The task is to find the pressure at which MgGeO3 (R32) has a band gap of 2.974 eV, within 0.020 eV. The calculations use PBE in Quantum ESPRESSO 7.5. Results can be obtained at 0, 2, 4 and 8 GPa only.

The first run, at 0 GPa, gives 2.758 eV.

At the extreme setting of the first run, the value is too low. This leaves settings on one side only. The search moves to 4 GPa. It gives 2.964 eV.

This matches the target of 2.974 eV within the tolerance. The search stops here.